Search of crystals of space group Fm-3m for a specified value of Debye temperature

This section describes a search among 11 crystals of space group Fm-3m for one whose Debye temperature equals 273.2 K, within 20.0 K. Each candidate is calculated individually with PET-OMat-S in UPET. The table below lists the previously calculated volume per atom for each of the candidates.

```
candidate  volume per atom (Å³)
BaSrHf2O6                14.506
Mn8N                     10.631
Pt7Sb                    16.240
Rh7W                     14.226
Ir7Sb                    15.139
Sc6TlSnB2                20.387
Rb2SiF6                  17.692
Cs2PtCl6                 32.914
K2ReBr6                  33.597
Cr3Si                    11.783
MnZnF6                   14.510
```

Previous calculations on crystals of space group Fm-3m show a tendency for the Debye temperature to be lower when the volume per atom is larger. This tendency informs the choice of the next candidate. The search begins with MnZnF6. Its Debye temperature is calculated to be 437.4 K. This is too high, so a crystal with a larger volume per atom is chosen next: Sc6TlSnB2, with a volume per atom of 20.387 Å³. It gives 423.2 K. Being above the target, this result points to a crystal with a larger volume per atom. Cs2PtCl6, whose volume per atom is 32.914 Å³, gives 138.3 K. The search ends without a match. Based on the results so far and the rule that guided the search, the wanted crystal should have a volume per atom between 20.387 Å³ and 32.914 Å³, but none of the remaining candidates falls in that interval. After three runs, the closest result was that of Cs2PtCl6, at 138.3 K.